We search for the biaxial strain in the (100) plane that brings the density of TaNb3Se8 (P2/m) to 7.05 g/cm³ within 0.01 g/cm³, using PBEsol in VASP 6.6.1. Runs are available at 0, +0.5, +1 and +1.5 % and at no other setting.

The search begins at 0 %, which gives 7.09 g/cm³. The value so far is too high. Since stretching a crystal usually lowers its density, the search moves to +1 %, which gives 7.01 g/cm³. A straight line through the last two runs reaches the target at about +0.50 %. The nearest available setting, +0.5 %, gives 7.05 g/cm³. The value is close enough to the target, so the search concludes after three runs.